# Search over the share of Ti replaced by Nb for a specified volume per atom in TiC (rock salt)

Target: a volume per atom of 11.414 Å³ for TiC (rock salt), within 0.060 Å³. The setting varied is share of Ti replaced by Nb, and each run is carried out with MACE-MPA-0 in MACE 0.3.16. Calculations can be carried out only at 0, 25, 50, 75 and 100 %, so any answer is restricted to these settings.

The first run, at 75 %, gives 11.106 Å³. Too low. A single run cannot indicate the direction of change, so we try 50 % next, which gives 10.801 Å³. The change was in the wrong direction, so we turn back and run at 100 %, which yields 11.408 Å³. As this falls within the tolerance, the search is complete after three runs.